A target minimum direct gap: choosing among crystals of four elements

Suppose we need a minimum direct gap of 1.62 eV, within 0.09 eV, and have 14 crystals of four elements to choose from. Using PBEsol in VASP, we calculate the minimum direct gap of one candidate after another. From earlier calculations we already know the mean nearest-neighbour distance for each candidate:

\begin{tabular}{lr}
\hline
candidate & mean nearest-neighbour distance (Å) \\
\hline
HfSnPb2O6 (Amm2) & 2.1336 \\
Al8SbAs6P (Pmm2) & 2.4489 \\
TaNbP2O8 (Pm) & 1.8026 \\
Y2TiPbO6 (R32) & 2.0328 \\
Li4SiGeS6 (P1) & 2.2193 \\
Ge2PbTe2Se (P3m1) & 2.8909 \\
ZnHg2PbS4 (R3m) & 2.5005 \\
GaInBP3 (Imm2) & 2.2307 \\
Ga8SbAs6P (Pmm2) & 2.4365 \\
AgAu3Bi4O8 (Imm2) & 2.0655 \\
ZrSi2SnO8 (I-4m2) & 1.7163 \\
Al3InAs2P2 (P3m1) & 2.4366 \\
Zn6Cd2Se3S5 (P3m1) & 2.3772 \\
Tl2SnPbI6 (P4/mmm) & 3.2997 \\
\hline
\end{tabular}

Among crystals of four elements, a larger mean nearest-neighbour distance mostly goes with a smaller minimum direct gap, according to earlier results. This helps us choose. The first candidate is GaInBP3, with a minimum direct gap of 0.34 eV. The result is below the target, so we move to a smaller mean nearest-neighbour distance. The crystal ZrSi2SnO8, at 1.7163 Å, gives 2.81 eV. Fitting a straight line to the last two points suggests a mean nearest-neighbour distance of about 1.9641 Å. The candidate closest to that is Y2TiPbO6 (2.0328 Å): 1.65 eV. This crystal meets the target within the tolerance, and the search ends after three runs.